Our question is which of 14 crystals of space group Amm2 has a density equal to 5.637 g/cm³, within a tolerance of 0.200 g/cm³. We answer it by calculating one candidate at a time, with PBE in the unnamed plane-wave code. For every candidate the mean atomic mass is already known, as listed in the following table.

```
candidate	mean atomic mass (u)
ScNbPb2O6	64.83
VFeB2	32.10
Al2Sb2AsP3	58.17
Ba2TiSnO6	53.72
MgZnSn4O10	45.28
SiPN3	20.22
Rb3KNi2O4	47.69
Zr2HfGeO8	46.80
Sn2Pb4TeSeS4	116.75
ZrGePb2O6	67.42
ZrTi7N4	40.19
ZrTiFe2H2	42.13
Mg5Al3	25.31
Mn3Co3Sn2	72.38
```

To choose among the candidates, we can draw on earlier results for crystals of space group Amm2. In these, crystals with a higher mean atomic mass mostly have a higher density. We begin with ZrTi7N4. Its density comes out as 5.177 g/cm³. The result lies below the target. We therefore turn to MgZnSn4O10, which has a higher mean atomic mass of 45.28 u, and obtain 5.549 g/cm³. With this result we have found the crystal we were looking for, and no further candidates need to be examined.